Adjustment of biaxial strain in the (001) plane to meet a band gap specification for MgZn4CdO6 (P2/m)

The task is to locate the biaxial strain in the (001) plane at which MgZn4CdO6 (P2/m) reaches a band gap of 1.228 eV, with a tolerance of 0.009 eV. Calculations were done with r2SCAN in VASP 6.6.1. Only the following settings can be checked: -1.6, -0.8, 0, +0.8 and +1.6 %.

First, at 0 %: 1.275 eV. Too high. With only one point the direction is unclear, so −1.6 % was tried next, giving 1.360 eV. Drawing a straight line through the last two results puts the target near +0.88 %. At +0.8 %, the nearest setting available, the result is 1.232 eV. Since this is within tolerance, the search ends after three runs.

Each run discussed so far appears in the following table, listed in the order it was made.

```json
[
  {"strain (%)": 0, "band gap (eV)": 1.275},
  {"strain (%)": -1.6, "band gap (eV)": 1.360},
  {"strain (%)": 0.8, "band gap (eV)": 1.232}
]
```